### Screening films with (001) faces for a given electron affinity

This section looks for an electron affinity of 4.14 eV, within 0.10 eV, among 11 films with (001) faces. We compute the electron affinity of each candidate separately, with LDA in SIESTA 5.4.2. A separate relaxation with r2SCAN gave the crystal structures used here. The following table lists the band gap of the candidates. All values come from earlier calculations.

| candidate | crystal structure | film | band gap (eV) |
|---|---|---|---|
| Na3SbS4(001) | I-43m | 17.8 Å | 1.9 |
| LiNbO3(001) | C2/c | 19.6 Å | 2.6 |
| MgHf2O5(001) | Cmcm | 15.5 Å | 3.8 |
| Al4GeO8(001) | C2/m | 7.6 Å | 1.8 |
| MgTe(001) | rock salt | 9.0 Å | 0.4 |
| In2O3(001) | C2/m | 6.6 Å | 0.7 |
| Si3Sn(001) | Cmcm | 4.0 Å, H-capped | 2.0 |
| TiO2(001) | rutile | 4.4 Å | 1.3 |
| KTcO4(001) | I4_1/a | 12.6 Å | 3.4 |
| YNbO4(001) | P2/c | 5.3 Å | 4.0 |
| Ge2SnO6(001) | C2/c | 10.6 Å | 1.1 |

In earlier results for films with (001) faces, the band gap and the electron affinity mostly move in opposite directions. A larger band gap thus points to a smaller electron affinity. This guides the choice.

1. LiNbO3(001) is calculated first. It gives 3.58 eV.
2. This is too low. So a crystal with a smaller band gap is next: Si3Sn(001), with a band gap of 2.0 eV. It gives 3.13 eV.
3. For Si3Sn(001), the value moved away from the target, contrary to the rule of thumb. The band gap alone does not decide the result. We continue. Since the result is too low, TiO2(001) comes next. Its band gap of 1.3 eV is smaller. The calculation gives 4.10 eV.

The crystal matches the target within the tolerance. The search ends.